The task is to identify which of 11 crystals that contain boron has a maximum zone-centre phonon frequency without LO shift of 892.2 cm⁻¹, within 20.0 cm⁻¹. The maximum zone-centre phonon frequency without LO shift is calculated for one candidate at a time with PET-MAD-S 1.6 in UPET. Values of the bulk modulus from earlier calculations are available for all candidates and are tabulated below.

\begin{tabular}{lr}
\hline
candidate & bulk modulus (GPa) \\
\hline
In2BSb2As (Imm2) & 56 \\
B4Sb2AsP (P3m1) & 128 \\
InBN2 (P-4m2) & 221 \\
In2BAsP2 (Cm) & 80 \\
ScBN2 (P4/mmm) & 211 \\
AlB3SbP3 (Amm2) & 118 \\
Al2GaBSb4 (Cm) & 60 \\
InBAsP (P-4m2) & 93 \\
InB5N6 (Cm) & 248 \\
InBSbAs (P3m1) & 67 \\
InBSb2 (P-4m2) & 62 \\
\hline
\end{tabular}

Earlier results for crystals that contain boron show that those with a higher bulk modulus mostly have a higher maximum zone-centre phonon frequency without LO shift. This guides the choice of the next candidate. For In2BAsP2, the first candidate, the calculated maximum zone-centre phonon frequency without LO shift is 663.0 cm⁻¹. Since the result falls short of the target, the next candidate should have a higher bulk modulus. This is B4Sb2AsP (128 GPa), which gives 755.9 cm⁻¹. Using a linear estimate from the last two results, the target corresponds to a bulk modulus of about 198 GPa. ScBN2 is closest with 211 GPa, and its calculation yields 700.6 cm⁻¹. Contrary to the rule of thumb, the result for ScBN2 is further from the target than before. This shows that the bulk modulus is not all that matters, and the search goes on. With the result too low, a candidate with a higher bulk modulus is selected, namely InB5N6 at 248 GPa. It yields 1276.5 cm⁻¹. From a straight line through the previous two results, the target should lie at a bulk modulus of about 223 GPa. The nearest remaining crystal, InBN2 at 221 GPa, gives 903.3 cm⁻¹. This crystal matches the target of 892.2 cm⁻¹ within the tolerance. The search ends after five runs.